Candidate by candidate, PBE calculations in Quantum ESPRESSO test 14 films that contain lead for an electron affinity within 0.03 eV of 3.34 eV. We take the structures as relaxed with PBEsol and do not relax them again.

From earlier calculations, the band gap of each candidate is known. The values are as follows.

```
candidate,crystal structure,film,band gap (eV)
SnPbSeS(11-20),R3m,8.4 Å,0.94
PbSnS2(110),P4/mmm,5.8 Å,1.39
Pb2SeS(100),Pmn2_1,8.6 Å,1.05
CaPbTeSe(11-20),–,"9 Å, Se at the surface",1.49
Pb5Te2Se3(100),C2/m,12.7 Å,0.97
PbCO3(010),Pnma,10.3 Å,3.50
Pb3SeS2(10-10),P-3m1,14.6 Å,0.77
Pb2TeSe(11-20),R-3m,4.4 Å,1.28
PbS(001),rock salt,8.9 Å,0.94
CdPbSeS(11-20),R3m,4.0 Å,1.76
Pb5TeSe4(100),C2/m,12.6 Å,0.68
Pb5SeS4(11-20),R-3m,8.4 Å,1.26
BaSn2PbS4(010),–,"12 Å, Pb at the surface",1.77
CaPbTe2(11-20),R-3m,9.0 Å,1.43
```

Earlier data on films that contain lead suggest that the band gap and the electron affinity move apart: a larger band gap mostly comes with a smaller electron affinity. The choice of candidates follows this. Pb5Te2Se3(100) goes first, with an electron affinity of 3.81 eV. Too high. We turn to BaSn2PbS4(010), whose band gap is larger at 1.77 eV, and obtain 3.10 eV. A straight line through the last two results puts the target at a band gap of about 1.50 eV. Of the remaining candidates, CaPbTeSe(11-20) comes nearest with 1.49 eV, and it gives 3.07 eV. Against expectation, CaPbTeSe(11-20) takes the result further from the target. The band gap clearly does not settle everything, and the search goes on. Since the value lies below the target, we choose Pb2SeS(100) for its smaller band gap, 1.05 eV. Its result is 3.43 eV. Drawing a straight line through the latest two points, we expect the target at a band gap of about 1.16 eV. Pb5SeS4(11-20), with 1.26 eV, is the nearest choice and returns 3.32 eV. The result meets the target of 3.34 eV, so this crystal is the answer.